# Adjustment of the volume per atom of MgZnCdO3 (Cmc2_1) by share of O replaced by S

The aim is to determine the share of O replaced by S for which MgZnCdO3 (Cmc2_1) attains a volume per atom of 23.2 Å³, within a tolerance of 0.5 Å³. The calculations are carried out in VASP 6.6.1 with PBE. Calculations are available only at the following settings: 0, 16.7, 66.7, 83.3 and 100 %.

At 83.3 %, the initial calculation yields 21.1 Å³.

This is below the target. Since a single run does not show which direction to take, a second run is made at 100 %. It gives 23.1 Å³. With this result inside the tolerance, the search is complete after two runs.